Identification of a crystal with a given effective hole mass from among crystals of four elements

From 12 crystals of four elements, a crystal is to be identified whose effective hole mass is 0.91 mₑ, within 0.06 mₑ. The effective hole mass is obtained one candidate at a time from revPBE calculations in SIESTA 5.4.2. Earlier calculations give the following values of minimum direct gap for the candidates.

```
candidate     structure  minimum direct gap (eV)
LuTa2AlO8            P2                      3.8
SrTi2PbO6        P4/mmm                      1.7
ScAlAg2O4         P-3m1                      2.0
Ca2ZrSnO6        P4/mmm                      2.5
BaTi3Pb2O9         Cmmm                      1.9
Zn3Cd2Te3Se2         Cm                      0.8
CdSi2PbO7            C2                      0.9
ZnBeCd2Se4           Pm                      1.1
Ti2SnPbO6        P4/mmm                      1.3
Ga4TeSe2S            Cm                      0.8
RbLiTa2O6          Amm2                      2.9
La2YAlO6           Amm2                      3.0
```

The choice is guided by earlier results for crystals of four elements: where the minimum direct gap is larger, the effective hole mass is mostly larger as well.

For La2YAlO6, the first candidate, the calculation gives 1.18 mₑ. As the value exceeds the target, the next candidate should have a smaller minimum direct gap. This is Ca2ZrSnO6, at 2.5 eV, which gives 1.50 mₑ. For Ca2ZrSnO6, the result moved in the wrong direction, which shows that the minimum direct gap is not the sole guide. The search is continued. Since the value is too high, a candidate with a smaller minimum direct gap is chosen, namely Ti2SnPbO6 (1.3 eV). The calculation gives 0.43 mₑ. The last two results, joined by a straight line, point to a minimum direct gap of about 1.8 eV. The nearest candidate left is BaTi3Pb2O9 (1.9 eV), which gives 0.67 mₑ. The value is too low. Taking ScAlAg2O4 next, whose minimum direct gap is 2.0 eV and thus larger, gives 0.89 mₑ. The result matches the target of 0.91 mₑ within the tolerance, so this crystal is the one looked for, found after five runs.